Finding the biaxial strain in the (001) plane for a target mean nearest-neighbour distance in CaF2 (fluorite)

This run series determines the biaxial strain in the (001) plane at which the mean nearest-neighbour distance of CaF2 (fluorite) reaches 2.344 Å, within 0.001 Å. Each run is a PBEsol calculation in VASP 6.6.1. The available settings are limited to -1.5, -1, -0.5 and 0 %.

The search starts at 0 %. The result is 2.350 Å. The value so far is too high. Since stretching a crystal usually moves its atoms apart, the next setting is taken from the side this points to. That setting is -0.5 %. It gives 2.344 Å. This value lies within the tolerance. The search is complete after two runs.